**A target minimum direct gap among crystals that contain oxygen**

We ask which of 9 crystals that contain oxygen has a minimum direct gap of 5.691 eV, within 0.200 eV. We compute the minimum direct gap for one candidate at a time with WC in ABINIT. Previous calculations provide the mean nearest-neighbour distance for all candidates. The table below collects them.

| candidate | mean nearest-neighbour distance (Å) |
|---|---|
| SnO2 (P3_221) | 1.9514 |
| AlBiO3 (cubic perovskite) | 2.0333 |
| PbTiO3 (Amm2) | 1.9886 |
| KSrCO3F (P-6m2) | 1.8253 |
| SnO2 (P3_121) | 1.9509 |
| TiGeO4 (F-43m) | 1.7479 |
| TiSnO3 (cubic perovskite) | 2.1117 |
| SiO2 (P3_121) | 1.6132 |
| WO3 (ReO3 type) | 1.9046 |

Previous results on crystals that contain oxygen indicate that the minimum direct gap is mostly smaller where the mean nearest-neighbour distance is larger. The search relies on this trend.

Our first candidate, AlBiO3, yields 1.925 eV.

The result undershoots. A smaller mean nearest-neighbour distance should help, so we take TiGeO4 (1.7479 Å). It returns 4.492 eV.

A straight line through the last two results puts the target at a mean nearest-neighbour distance of about 1.6146 Å. Among the remaining candidates, SiO2 (P3_121) comes nearest, at 1.6132 Å. It gives 6.117 eV.

The search ends without a match. The results so far and the search rule place the wanted crystal at a mean nearest-neighbour distance between 1.6132 Å and 1.7479 Å. No untried candidate has a mean nearest-neighbour distance in that range. The closest result was that of SiO2 (P3_121), at 6.117 eV.